This brief searches 9 crystals of space group I4_1/a for one whose transverse speed of sound is 2.21 km/s, to within 0.04 km/s. Each candidate is calculated in turn with PET-OMAD-S, using UPET 0.3.1.

For each candidate, the volume per atom is already available from earlier calculations.

```
candidate  volume per atom (Å³)
SrMoS4                     24.8
CaMoS4                     22.9
BaMoO4                     16.5
CaWO4                      12.8
BiVO4                      12.6
CaMoO4                     12.8
SrWS4                      25.1
KTcO4                      16.8
CaMoSe4                    26.3
```

For crystals of space group I4_1/a, earlier results suggest that the volume per atom and the transverse speed of sound tend to move in opposite directions. Candidates with a larger volume per atom are therefore expected to have a lower transverse speed of sound.

The first candidate is CaMoO4, and its transverse speed of sound comes out as 2.85 km/s. This is too high, so a crystal with a larger volume per atom is tried next: CaMoS4, whose volume per atom is 22.9 Å³. It gives 2.15 km/s. To bring the value up, the search moves to a smaller volume per atom. With 16.8 Å³, KTcO4 is chosen, and it gives 1.80 km/s. The result for KTcO4 moved away from the target, against the rule of thumb, so the volume per atom does not account for everything. The search goes on. Since the value is too low, we turn to BaMoO4, with a smaller volume per atom of 16.5 Å³. The result is 2.19 km/s. The result is close enough to 2.21 km/s, so this crystal is the one the search was looking for.